Which of 8 crystals that contain magnesium has a band gap of 3.2 eV, within 0.1 eV? We calculate the band gap one candidate at a time with LDA in SIESTA 5.4.2. For the structures, we relied on a prior relaxation with PBEsol. The following table gives the known mean atomic mass of each candidate.

| candidate | structure | mean atomic mass (u) |
|---|---|---|
| Mg2SnO3 | P-3m1 | 35.89 |
| Mg2ZrHfO6 | P4/mmm | 41.43 |
| CaMgO2 | P4/mmm | 24.10 |
| MgZnGe2O6 | C2/c | 33.09 |
| MgZrGaRu | F-43m | 71.58 |
| Mg2SiGeO6 | Cm | 24.53 |
| Mg2Cd4Te3S3 | P3m1 | 81.44 |
| MgAlInO4 | R3m | 32.87 |

In earlier results for crystals that contain magnesium, the ones whose mean atomic mass is higher mostly have a band gap that is smaller, so the mean atomic mass is a useful guide here.

1. We start with MgZrGaRu, which gives a band gap of 0.0 eV.
2. Too low a value calls for a lower mean atomic mass. The candidate Mg2SiGeO6, with 24.53 u, is calculated next and gives 3.2 eV.

That fits the target of 3.2 eV, so this crystal is the answer.